Screening crystals with the half-Heusler structure for a target lattice parameter a

Among 11 crystals with the half-Heusler structure, which one has a lattice parameter a of 5.7070 Å? The tolerance is 0.0500 Å. Candidates are calculated one after another with optB88-vdW in VASP.

Each candidate's mean atomic mass is already known. The table below shows these values.

```
candidate  mean atomic mass (u)
HfAlAu                   134.15
ZrPtSi                   104.80
HfPtSi                   133.89
HfAlPd                   103.96
NbNiSi                    59.89
TaNiSi                    89.24
TiPtSi                    90.34
HfAlCu                    89.67
LiMgBi                    80.08
LiSnBi                   111.54
TiCoSb                    76.19
```

Earlier results for crystals with the half-Heusler structure show that those with a higher mean atomic mass mostly have a larger lattice parameter a. This trend guides the choice of candidates.

We start with LiSnBi. The calculation gives 7.2900 Å. This is too high. A crystal with a lower mean atomic mass is next: TiCoSb, with 76.19 u. It gives 5.8871 Å. The target is lower than this result. A candidate with a lower mean atomic mass is therefore chosen. NbNiSi, at 59.89 u, gives 5.6727 Å. This is the crystal that was looked for. No further candidates need to be checked.